The search covers 14 crystals that contain boron and looks for a band gap of 1.034 eV ± 0.090 eV. Each candidate gets its own PBE calculation in ABINIT. These calculations use structures relaxed earlier with PBEsol. The table gives the known mean atomic mass of each candidate.

```
candidate	structure	mean atomic mass (u)
B2PN	R3m	16.65
BP	wurtzite	20.89
LuB2	P6/mmm	65.53
TiWB3	Cmcm	52.83
GaB3P4	P-43m	28.26
HfRuB	P-62m	96.79
GaBP2	P-4m2	35.62
In2B3N5	C2	33.21
ScAlB2N4	R3m	18.70
AlBAsN	R3m	31.68
InBSbAs	P3m1	80.58
AgGeB	P6_3/mmc	63.77
MgZrB2O6	R-3	23.31
B3P2N	Imm2	18.06
```

Earlier results on crystals that contain boron guide the selection. Where the mean atomic mass is higher, the band gap is mostly smaller.

1. The first candidate is InBSbAs, with a band gap of 0.000 eV.
2. That is too low, so the next candidate has a lower mean atomic mass: AgGeB, at 63.77 u. It gives 0.000 eV.
3. The result falls short of the target. We move to a lower mean atomic mass and pick GaBP2 (35.62 u), which gives 0.347 eV.
4. Since the value is too low, we choose BP, whose mean atomic mass is lower at 20.89 u. Its result is 0.999 eV.

This crystal meets the target of 1.034 eV. The search ends after four runs.